**Which strain along [0001] under uniaxial stress brings MgSnN2 (R3m) to the desired mean nearest-neighbour distance**

For MgSnN2 (R3m), the aim was to find the strain along [0001] under uniaxial stress at which the mean nearest-neighbour distance reaches 2.089 Å, to within 0.001 Å. The calculations were made with PBE in SIESTA 5.4.2. The calculations can only be carried out at 0, +1, +2 and +3 %, so the answer is limited to these settings.

The calculation at 0 %, the first of the series, gave 2.083 Å. It is known that stretching a crystal usually moves its atoms apart. As the value was too low, the next run used +2 %, and the result was 2.092 Å.

On a straight line through the two latest runs, the target falls at about +1.3 %. The run at +1 %, the closest available, gave 2.089 Å. With this result the target is met within the tolerance, after three runs.